## Matching a set band gap across crystals that contain barium

The target is a band gap of 2.98 eV, within 0.20 eV. The candidates are 11 crystals that contain barium. One candidate at a time is calculated with HSE06@PBE in GPAW. The structures used here come from an earlier relaxation with PBE. Already known for all candidates is the mean atomic mass. It appears in the table.

| candidate | structure | mean atomic mass (u) |
|---|---|---|
| BaAlGaTe4 | I222 | 106 |
| BaSiN2 | Cmce | 48 |
| Ba2MgWO6 | Fm-3m | 58 |
| BaSrCaMgSi2O8 | P3m1 | 34 |
| Ba2TaBiO6 | Pmm2 | 76 |
| BaAg2Se2 | I4/mmm | 102 |
| BaS | rock salt | 85 |
| BaMg2As2 | P-3m1 | 67 |
| BaCaHf2O6 | Fm-3m | 63 |
| BaHf2SnO6 | P4/mmm | 71 |
| BaI2 | Pnma | 130 |

For crystals that contain barium, the mean atomic mass and the band gap tend to move in opposite directions. A higher mean atomic mass usually means a smaller band gap. The search uses this pattern.

1. First, BaAg2Se2 is calculated. It gives 1.36 eV.
2. A result that is too low calls for a lower mean atomic mass. The candidate Ba2TaBiO6 has 76 u. It yields 3.04 eV.

This is the crystal sought. The search stops after two runs.